### Which of the films that contain aluminium has the wanted band gap

Let us find, among 13 films that contain aluminium, one whose band gap is 1.27 eV within 0.08 eV. We calculate the candidates one by one with PBE in the unnamed code. For each candidate, the mean nearest-neighbour distance is known from earlier calculations and is shown in the table.

```
candidate         crystal structure                     film  mean nearest-neighbour distance (Å)
Al2GaAs2P(010)                   Cm                   10.0 Å                               2.3985
AlRu(110)                 CsCl type                    4.2 Å                               2.5758
Al4GaAs4P(11-20)                R3m                    4.0 Å                               2.3855
Hf5Mn2Al3(11-20)                  –   8 Å, Mn at the surface                               2.7087
ScAlMgO4(11-20)                 R3m                    4.9 Å                               1.9075
Al4Ni3(001)                    C2/m                   13.7 Å                               2.4014
Al3AsN2(100)                   Imm2                    8.2 Å                               1.9689
MgAlAu2(10-10)             P6_3/mmc                   11.5 Å                               2.6565
AlP(10-10)                 wurtzite                   16.8 Å                               2.3535
Al9SbAs2N6(100)                   –  10 Å, Sb at the surface                               1.9787
AlNi(10-10)                    R-3m                    3.9 Å                               2.3967
AlCo(110)                 CsCl type                   10.0 Å                               2.4394
Al5As2P3(11-20)                 R3m                    7.9 Å                               2.3796
```

To choose the next candidate, we use a trend from earlier results for films that contain aluminium: where the mean nearest-neighbour distance is larger, the band gap is mostly smaller. Starting with AlNi(10-10), we get 0.00 eV. Since the result is too low, Al9SbAs2N6(100) comes next. Its mean nearest-neighbour distance of 1.9787 Å is smaller. The calculation gives 1.34 eV. The result is close enough, so the search can stop here with this crystal.